The target is a minimum direct gap of 2.73 eV, with a tolerance of 0.10 eV, among 13 crystals of three elements. Each candidate is calculated in turn with rSCAN in GPAW. These calculations start from structures that had already been relaxed with r2SCAN+D3(BJ). Known values of mean atomic mass for all candidates are listed here.

```
candidate	mean atomic mass (u)
GaB5N6 (P-62m)	17
ScB5N6 (P-62m)	15
Ga3In5Te8 (P3m1)	113
BiClO (P4/nmm)	87
Ga2SeS (R3m)	63
Al2SeS (P-3m1)	41
In2SeS (P-3m1)	85
Ga2SeS (P-3m1)	63
Al2TeSe (P-6m2)	65
In2TeSe (Cm)	109
HfTiS4 (P-3m1)	59
In2TeSe (R3m)	109
Ga3In5Se8 (P3m1)	88
```

The choice of candidates follows a pattern seen in earlier results for crystals of three elements: a higher mean atomic mass mostly comes with a smaller minimum direct gap.

1. First in line is In2TeSe (R3m), with a minimum direct gap of 0.53 eV.
2. Since the value is below the target, a candidate with a lower mean atomic mass is chosen: HfTiS4, at 59 u. Its result is 0.68 eV.
3. Too low. The search turns to GaB5N6, whose mean atomic mass of 17 u is lower, and finds 4.39 eV.
4. A straight line through the last two results puts the target at a mean atomic mass of about 36 u. Of the remaining candidates, Al2SeS comes nearest (41 u), and it gives 2.71 eV.

This crystal is the one that was looked for, found after four runs.